**Matching a wanted minimum direct gap within a set of crystals that contain titanium**

Among 14 crystals that contain titanium, one was sought whose minimum direct gap came to 1.9 eV, to within 0.1 eV. The candidates were calculated one by one with HSE06, using VASP 6.6.1.

Before the search, the mean atomic mass of every candidate was available. These values are listed in the table that follows.

\begin{tabular}{lrr}
\hline
candidate & structure & mean atomic mass (u) \\
\hline
CdTiO3 & I4/mcm & 41.65 \\
TiZnO3 & I4/mcm & 32.25 \\
TiSiO4 & P2\_1 & 23.32 \\
HfTiO4 & I-4m2 & 48.39 \\
TiPbS3 & P4mm & 70.25 \\
BaTiS3 & P4mm & 56.28 \\
BaTiO3 & cubic perovskite & 46.64 \\
TiSiO4 & I-4m2 & 23.32 \\
Ca2HfTiO6 & P4/mmm & 40.25 \\
TiNiGe & half-Heusler & 59.73 \\
TiO2 & Pnma & 26.62 \\
Sr2HfTiO6 & I4/m & 49.76 \\
SrTiO3 & cubic perovskite & 36.70 \\
TiCu2HgS4 & I-42m & 62.97 \\
\hline
\end{tabular}

Previous results had indicated that, among crystals that contain titanium, a higher mean atomic mass usually meant a smaller minimum direct gap, and candidates were chosen with this in view.

Starting with Ca2HfTiO6, the calculation gave 3.7 eV. As the value was above the target, TiCu2HgS4 was calculated next, having a higher mean atomic mass, 62.97 u. It gave 1.5 eV. A linear estimate from the last two results placed the target near a mean atomic mass of 58.84 u. The closest remaining candidate was TiNiGe, with 59.73 u, which gave 1.9 eV. With this, the crystal in question had been found, and the search concluded.